The question is which biaxial strain in the (001) plane brings the volume per atom of ScInN2 (P-4m2) to 15.316 Å³, within 0.009 Å³. Each run uses PBE in VASP 6.6.1. Only the settings -1, -0.5, 0, +0.5 and +1 % are available for runs.

The first run, at +0.5 %, gives 15.388 Å³. It is known that stretching a crystal usually gives it more volume. With the current value too high, the next setting is 0 %, giving 15.343 Å³. A straight line through the last two runs reaches the target at about -0.30 %. The nearest available setting, -0.5 %, gives 15.296 Å³. The target of 15.316 Å³ lies between the results for -0.5 % and 0 %, the two neighbouring settings, and is matched by neither within tolerance, so no setting is found. -0.5 % is closest, with 15.296 Å³. A linear estimate between them gives about -0.29 %.